# The volume per atom of CoNi4Si10 (C2/m) as a function of biaxial strain in the (001) plane

We search for the biaxial strain in the (001) plane that brings the volume per atom of CoNi4Si10 (C2/m) to 12.96 Å³, with a tolerance of 0.01 Å³. Each run uses PBEsol in VASP. The choice of settings is limited to -1, -0.5, 0, +0.5 and +1 %.

The search begins at 0 %, with a result of 12.84 Å³. The value so far is too low. Since stretching a crystal usually gives it more volume, the next run uses +0.5 %. It gives 12.90 Å³. The linear estimate from the last two runs is about +1.00 %. We use the closest setting, +1 %, and get 12.97 Å³. This falls within the tolerance. The search is complete after three runs.